This search asks at which share of Ti replaced by Hf Ti3WO8 (C222) reaches a mean nearest-neighbour distance of 2.018 Å, within 0.005 Å. MACE 0.3.16 with MACE-MPA-0 supplies the values. Only the settings 0, 33.3, 66.7 and 100 % are available for a run, and the search stays within them.

Starting at 100 %, we find 2.067 Å.

The search starts at the end of the available range, but the value there is too high. As a result, every remaining candidate lies on one side, and 66.7 % comes next. It yields 2.018 Å. That is close enough to the target of 2.018 Å, and the search ends here.